Runs with r2SCAN in VASP 6.6.1 were used to locate the pressure at which the melting point of Al (fcc) equals 1487.5 K to within 30.0 K. A machine-learned potential gave a first melting point, which was then corrected to r2SCAN. Calculations can only be done at 0, 3, 6 and 9 GPa.

The first run is at 3 GPa and gives 1277.3 K. The result lies below the target, so a second point is needed to find the direction. At 9 GPa the value is 1639.2 K. The straight line through the two most recent points crosses the target at about 6.5 GPa. Running at 6 GPa, the nearest option, gives 1480.3 K. With this result inside the tolerance, the search is complete after three runs.

Below is each run in turn, in the same order as in the text above.

```
pressure (GPa)  melting point (K)
3                          1277.3
9                          1639.2
6                          1480.3
```